Which of 11 films that contain indium has an ionisation energy of 4.404 eV, within 0.060 eV? We compute the ionisation energy one candidate at a time with PBE in GPAW. The table lists the band gap of each candidate, taken from earlier calculations.

| candidate | crystal structure | film | band gap (eV) |
|---|---|---|---|
| AlIn2Sb3(100) | I-4m2 | 4.6 Å | 1.049 |
| In2AsN(110) | – | 9 Å, N at the surface | 0.183 |
| GaIn2SbAs2(11-20) | P3m1 | 8.8 Å | 0.785 |
| InBiO3(100) | Pnma | 12.2 Å | 1.949 |
| InHO2(100) | Pmn2_1 | 11.7 Å | 1.494 |
| InBSbP(11-20) | P3m1 | 7.9 Å | 0.796 |
| LiInSe2(010) | Pna2_1 | 17.1 Å | 1.722 |
| InBi(110) | zinc blende | 4.8 Å | 0.748 |
| Al2InAs3(11-20) | P3m1 | 8.3 Å | 1.209 |
| LaYSc2In2N6(110) | – | 10 Å, La at the surface | 0.485 |
| InSb(10-10) | wurtzite | 16.1 Å | 0.291 |

Earlier results show that, for films that contain indium, the ionisation energy is mostly higher when the band gap is larger. This guides which candidate comes next. Starting with InBSbP(11-20), the ionisation energy comes out as 4.715 eV. Since the value is too high, we pick LaYSc2In2N6(110) with its smaller band gap (0.485 eV) and obtain 2.894 eV. The last two results, joined by a straight line, suggest a band gap of roughly 0.743 eV. The remaining candidate nearest to it, InBi(110) at 0.748 eV, yields 4.426 eV. The result is within tolerance, so this is the crystal sought, and the search ends after three runs.